We search 13 crystals of space group P6/mmm for a density of 13.1 g/cm³, within 0.4 g/cm³, calculating one candidate after another with PBE in VASP 6.6.1. This table gives the known mean atomic mass for every candidate.

\begin{tabular}{lr}
\hline
candidate & mean atomic mass (u) \\
\hline
GdY2O2 & 73.41 \\
HfAu3Sb2 & 168.82 \\
GaCo & 64.33 \\
RuSi5 & 40.25 \\
RhGe2 & 82.72 \\
BeSi2Br & 36.27 \\
Mg3CdTe2 & 73.42 \\
ZrSi3 & 43.87 \\
TaTl & 192.66 \\
Hf2Si3 & 88.25 \\
Ca4Ge3 & 54.03 \\
RuMoB4 & 40.04 \\
Lu3Pb3As2 & 162.04 \\
\hline
\end{tabular}

Among crystals of space group P6/mmm, a higher mean atomic mass has mostly gone with a higher density in earlier results. That guides which candidate we try. First up is HfAu3Sb2, which gives 12.4 g/cm³. Since that is too low, we choose TaTl, with a higher mean atomic mass of 192.66 u, and obtain 13.1 g/cm³. TaTl meets the target with 13.1 g/cm³, after two runs.